## The density of TiN (rock salt) as a function of strain along [001] under uniaxial stress

To establish the strain along [001] under uniaxial stress that gives TiN (rock salt) a density of 5.430 g/cm³, within 0.004 g/cm³, a series of PBEsol calculations is run in SIESTA. Calculations are available only at -0.8, 0, +0.8 and +1.6 %.

The search begins at 0 %, where the result is 5.490 g/cm³. So far the result is too high. It is known that stretching a crystal usually lowers its density. The search therefore moves to +0.8 %, and the result there is 5.462 g/cm³. A linear estimate from the last two runs places the target at about +1.71 %. The run is made at +1.6 %, the nearest available setting, and gives 5.431 g/cm³. The result meets the target of 5.430 g/cm³ within the tolerance, so the search stops after three runs.